At what biaxial strain in the (001) plane does the strain normal to the plane of Li2GaRh (F-43m) reach −1.2 %, within 0.3 %? We answer this with MACE-MPA-0 calculations in MACE. Pick from -2.4, -1.2, +1.2 and +2.4 %. Those are the only settings we can run.

We start at −2.4 %. The result is 3.2 %. The last value was too high. Since a crystal that is stretched in a plane usually gets thinner across it, the right move is toward +1.2 %. The result there is −1.4 %.

This is close enough to the target of −1.2 %, and we stop after two runs. If we interpolate between the runs, the value hits exactly −1.2 % at about +1.04 %.